Here the aim is to adjust the biaxial strain in the (10-10) plane until the density of NbCu2BrN2 (P-6m2) comes within 0.020 g/cm³ of 7.110 g/cm³. Each run is a calculation with LDA in VASP. In the present case, a calculation can be run at 0, +1.5, +3 and +4.5 % only.

We begin at 0 % and obtain 7.258 g/cm³. Our result is too high, and we use what is known to decide the next step. As stretching a crystal usually lowers its density, the appropriate setting is +1.5 %. With it we obtain 7.119 g/cm³. The value agrees with the target of 7.110 g/cm³ within the tolerance, which concludes the search after two runs.